For FeSn (P6/mmm), the share of Fe replaced by Ru giving a net spin moment per atom of 0.460 μB within 0.020 μB is located by calculations with r2SCAN in VASP. All structures were relaxed with PBEsol before these calculations. Runs can be performed at 0, 33.3, 66.7, 83.3 and 100 %, and at no other setting.

Starting at 66.7 %, the calculation returns 0.539 μB. The value is too high. One run does not indicate the direction, so a second run follows at 33.3 %, giving 0.821 μB. A linear estimate based on the last two runs points to about 76 %, and the nearest available setting, 83.3 %, yields 0.459 μB. The result agrees with the target of 0.460 μB within the tolerance, so no further runs were made.